Searching crystals that contain gallium for a target maximum zone-centre phonon frequency without LO shift

To find a crystal with a maximum zone-centre phonon frequency without LO shift of 355.90 cm⁻¹ within 10.00 cm⁻¹ among 10 crystals that contain gallium, candidates are calculated one after another with r2SCAN+rVV10 in the unnamed code.

The table below lists the mean nearest-neighbour distance of every candidate, taken from earlier calculations.

```
candidate	structure	mean nearest-neighbour distance (Å)
GaInO3	R-3	1.98
GaInSeS	P-6m2	2.49
YGaP2	P3m1	2.45
Ga3InTeSe3	P3m1	2.53
GaTlSeS	P-6m2	2.53
GaInS2	P6_3mc	2.43
GaAsP2S6	R3	2.18
GaIn3Te2Se2	P3m1	2.68
AlGaCu2O4	P-3m1	1.87
Ga2TeSe	P6_3mc	2.50
```

Within crystals that contain gallium, those with a larger mean nearest-neighbour distance have mostly shown a lower maximum zone-centre phonon frequency without LO shift in earlier results, and the selection follows this rule. The search opens with GaTlSeS, at 319.01 cm⁻¹. With the result below the target, the search moves to a smaller mean nearest-neighbour distance and takes GaInSeS (2.49 Å), which gives 325.69 cm⁻¹. The next candidate, YGaP2, has a smaller mean nearest-neighbour distance of 2.45 Å, chosen because the last result was too low. Its result is 353.90 cm⁻¹. This crystal meets the target of 355.90 cm⁻¹, so the search ends after three runs.